# Tuning the volume per atom of CdHg5Te6 (C2) by biaxial strain in the (001) plane

Goal: a volume per atom of 34.099 Å³ for CdHg5Te6 (C2), within 0.080 Å³, by choice of biaxial strain in the (001) plane. The runs are done with PBE in VASP 6.6.1. Only the settings 0, +1, +2 and +3 % are available for runs.

Starting at 0 % gives 33.592 Å³.

So far the result is too low. We know that stretching a crystal usually gives it more volume. This points to +1 % as the next setting, which gives 34.115 Å³.

The target is reached at +1 %, with 34.115 Å³. This took two runs.

Between the runs, the value of 34.099 Å³ itself is reached at roughly +0.97 %.